## Which biaxial strain in the (001) plane gives CuAg2C3S3N3 (Cm) the wanted minimum direct gap

This search finds the biaxial strain in the (001) plane that gives CuAg2C3S3N3 (Cm) a minimum direct gap of 2.75 eV, within 0.01 eV. Each run is an r2SCAN calculation in the unnamed plane-wave code. Calculations are available only at 0, +1.2, +2.4 and +3.6 %.

The first run, at +2.4 %, gives 2.56 eV.

Below the target, and with one run the way to go is unclear. The run at 0 % gives 2.75 eV.

That result meets the target of 2.75 eV within the tolerance. The search stops after two runs.